### Matching a wanted maximum zone-centre phonon frequency without LO shift within crystals of space group P2/m

Among 9 crystals of space group P2/m, one with a maximum zone-centre phonon frequency without LO shift of 352.01 cm⁻¹, within 7.00 cm⁻¹, is sought. Candidates are calculated one at a time with rVV10 in the unnamed code.

Values of mean nearest-neighbour distance for the candidates, taken from earlier calculations:

| candidate | mean nearest-neighbour distance (Å) |
|---|---|
| SiSeS | 2.399 |
| Pt3SnSe4S4 | 2.524 |
| As4Te4SeS | 2.839 |
| GeSeS | 2.524 |
| NbPt3Se4S4 | 2.517 |
| MoSnS4 | 2.474 |
| PtWTe4 | 2.754 |
| ZrWS4 | 2.487 |
| GePbI2Br2 | 2.987 |

Earlier results for crystals of space group P2/m show that a larger mean nearest-neighbour distance mostly goes with a lower maximum zone-centre phonon frequency without LO shift. This guides the choice among the candidates.

Starting with Pt3SnSe4S4 gives 310.39 cm⁻¹. This is too low, so a crystal with a smaller mean nearest-neighbour distance comes next: ZrWS4, with 2.487 Å. It gives 349.44 cm⁻¹. ZrWS4 meets the target of 352.01 cm⁻¹ with 349.44 cm⁻¹, after two runs.